### Searching films that contain tellurium for a given electron affinity

One candidate at a time, LDA calculations in CP2K give the electron affinity of 14 films that contain tellurium until one reaches 4.9 eV, within 0.1 eV. Before these calculations, all structures had been relaxed with r2SCAN.

For each candidate, earlier calculations have already given the band gap:

| candidate | crystal structure | film | band gap (eV) |
|---|---|---|---|
| CdHg2Te2Se(11-20) | P3m1 | 9.2 Å | 0.9 |
| GaTlTe2(100) | I4/mcm | 12.5 Å | 0.6 |
| ZnCdHgTe3(010) | Imm2 | 9.0 Å | 1.2 |
| Hg5TeSe4(100) | I-4m2 | 4.4 Å | 1.1 |
| KNaTe(001) | Pnma | 4.6 Å | 1.9 |
| CdPb4Te4S(11-20) | R3m | 8.8 Å | 0.9 |
| MgHgTe2(11-20) | R3m | 4.6 Å | 2.0 |
| MgTe(11-20) | wurtzite | 11.4 Å | 2.5 |
| CdHg4Te5(100) | I-4m2 | 9.2 Å | 0.8 |
| Cd5Te4S(11-20) | R3m | 9.0 Å | 1.3 |
| La2SbTe3(100) | P4/nmm | 8.8 Å | 0.2 |
| MgCdTe2(11-20) | P3m1 | 9.2 Å | 2.0 |
| CdPbTeSe(11-20) | R3m | 8.5 Å | 0.9 |
| Zn5TeS4(100) | I-4m2 | 5.9 Å | 1.4 |

Among films that contain tellurium, those with a larger band gap mostly have a smaller electron affinity, according to earlier results. The choice follows that.

MgCdTe2(11-20) comes first, with an electron affinity of 3.8 eV.

Below target, so ZnCdHgTe3(010) is chosen for its smaller band gap of 1.2 eV. It yields 4.1 eV.

The last result is below the target, so the search moves to a smaller band gap. GaTlTe2(100), with 0.6 eV, gives 4.9 eV.

GaTlTe2(100) meets the target with 4.9 eV, after three runs.